At what biaxial strain in the (001) plane does the density of Cd3TeO6 (P2_1/c) come to 7.30 g/cm³, within 0.01 g/cm³? Calculations with PET-MAD-S 1.6 in UPET provide the answer. I could run the calculations only at the following settings: -1, 0, +1 and +2 %.

A first run at 0 % resulted in 7.42 g/cm³. It is known that stretching a crystal usually lowers its density. Because the current value was too high, this pointed to +2 % as the next setting, and the run there gave 7.30 g/cm³. This is within the tolerance, so the search ended there after two runs.